The search looks among 10 films that contain strontium for one with an ionisation energy of 6.0 eV ± 0.1 eV. Candidates are calculated one by one with r2SCAN in the unnamed plane-wave code. Earlier calculations already provide the band gap for each candidate. These values are:

```
candidate         crystal structure                    film  band gap (eV)
Ba2Sr2P2O(100)               I4/mmm                   9.6 Å           0.94
BaSr2MgO4(11-20)                  –  8 Å, Mg at the surface           2.14
SrCaCu2P2(11-20)              P-3m1                   8.0 Å           0.95
SrCaZn4P4(010)                 C2/m                   6.0 Å           1.09
SrNiO3(10-10)                P6_3mc                  13.9 Å           1.63
Sr2TiSnO6(100)                 I4/m                   8.5 Å           2.99
SrMoO4(001)                  I4_1/a                  12.2 Å           4.09
SrW2O6(010)                    C2/m                  13.2 Å           1.71
SrBiIO2(100)                   Cmcm                   5.9 Å           3.14
Sr5TeSe4(100)                  I4/m                  14.9 Å           2.43
```

For films that contain strontium, earlier results indicate that the ionisation energy is mostly higher where the band gap is larger. The choice of candidates follows this trend.

Candidate 1, SrCaCu2P2(11-20), yields 3.4 eV.

To bring the value up, Sr5TeSe4(100) is chosen for its larger band gap of 2.43 eV. It yields 4.6 eV.

That is too low, so a crystal with a larger band gap comes next: SrBiIO2(100), with a band gap of 3.14 eV. It gives 6.6 eV.

Linear estimate from the last two results: a band gap of about 2.93 eV. Nearest remaining candidate: Sr2TiSnO6(100) (2.99 eV). Result: 6.5 eV.

No untried candidate has a band gap between 2.43 eV and 2.99 eV, the range that the results and the search rule point to. The search therefore ends without a result after four runs. The closest computed value was Sr2TiSnO6(100)'s, 6.5 eV.